Finding the strain along [0001] under uniaxial stress that gives CoPtO2 (R-3m) a target Fermi velocity

The goal is the strain along [0001] under uniaxial stress that brings the Fermi velocity of CoPtO2 (R-3m) to 5.27 ×10⁵ m/s, within 0.04 ×10⁵ m/s. We calculate with PBEsol in VASP. For this question, the data set offers runs at 0, +0.75, +1.5 and +2.25 % and nowhere else.

The search begins at +0.75 %, which gives 5.56 ×10⁵ m/s. The value lies above the target. A single run cannot tell the direction, so we try +1.5 % next and obtain 5.29 ×10⁵ m/s. This meets the target. The answer is +1.5 %, which gives 5.29 ×10⁵ m/s.